Finding a crystal with a set minimum direct gap among crystals that contain lanthanum

Here the question was which of 12 crystals that contain lanthanum reaches a minimum direct gap of 4.857 eV, to within 0.200 eV. The candidates were done one after another with r2SCAN0 in VASP 6.6.1. For the crystal structures, a relaxation with another method, PBE, was done first.

What we did know from the start is the mean atomic mass of each crystal:

| candidate | mean atomic mass (u) |
|---|---|
| LaLuO3 (I4/mcm) | 72.4 |
| LaTaO4 (Cmmm) | 64.0 |
| La2TiSnO6 (R-3) | 54.0 |
| La2TiO5 (Pnma) | 50.7 |
| La2MgTiO6 (R-3) | 44.6 |
| La4ZnHgSe8 (I-4) | 103.8 |
| BaLa2TiO6 (R32) | 55.9 |
| LaZnSbO (P4/nmm) | 85.5 |
| La2Ti2O7 (Cmc2_1) | 44.1 |
| LaYO3 (Pnma) | 55.2 |
| LaScAlBiO6 (R3) | 51.6 |
| LaZnPO (P4/nmm) | 62.8 |

Earlier results for crystals that contain lanthanum show that those with a higher mean atomic mass mostly have a smaller minimum direct gap. That gives a sensible way to choose which candidate to try.

Starting with La2Ti2O7, the calculated minimum direct gap is 5.744 eV. The value is too high. Going to a higher mean atomic mass leads to La2TiSnO6 at 54.0 u, which gives 3.179 eV. From a linear estimate based on the last two results, a mean atomic mass of about 47.5 u is needed. Among the remaining crystals La2MgTiO6, at 44.6 u, is nearest to that. It gives 5.964 eV. A straight line through the last two results puts the target at a mean atomic mass of about 48.3 u. Of the crystals left, La2TiO5 comes nearest (50.7 u), and it gives 6.234 eV. The rule of thumb did not hold for La2TiO5, whose value moved away from the target. The mean atomic mass is only part of the picture, and the search goes on. Result above target. Next candidate LaScAlBiO6, whose mean atomic mass of 51.6 u is higher. It gives 4.801 eV. This crystal is the answer, since its result is within the tolerance of the target.